**Biaxial strain in the (0001) plane as a handle on the band gap of AlGa5N6 (P31m)**

We look for the biaxial strain in the (0001) plane at which AlGa5N6 (P31m) has a band gap of 1.97 eV, within 0.03 eV, using LDA in GPAW. Runs are possible only at the following settings: 0, +1.5, +3 and +4.5 %.

The first run, at 0 %, gives 2.39 eV. An extreme setting was used first, and the result was too high. The remaining candidates all lie on one side of it. Next is +3 %, with a result of 1.95 eV.

That is close enough to the target of 1.97 eV, and the search stops. An interpolation between the runs puts the exact value of 1.97 eV at about +2.86 %.